The question is at which pressure the mean nearest-neighbour distance of SiO2 (P6_222) equals 1.6226 Å, to within 0.0010 Å. It is answered by PBE calculations carried out in GPAW 26.7.0. Runs are available only at the following settings: 0, 2.5, 5 and 10 GPa.

The first run is made at 0 GPa and gives 1.6322 Å. Because pressure usually brings the atoms closer together, and the value obtained so far is too high, the search moves to 5 GPa. This run gives 1.6192 Å. The target is bracketed by 0 GPa and 5 GPa. Run at 2.5 GPa, in between: 1.6254 Å. No available setting meets the tolerance. The target of 1.6226 Å falls between the results for 2.5 GPa and 5 GPa, which are adjacent settings. Closest result: 1.6254 Å, with 2.5 GPa. A straight line between the two results gives the target at approximately 3.6 GPa.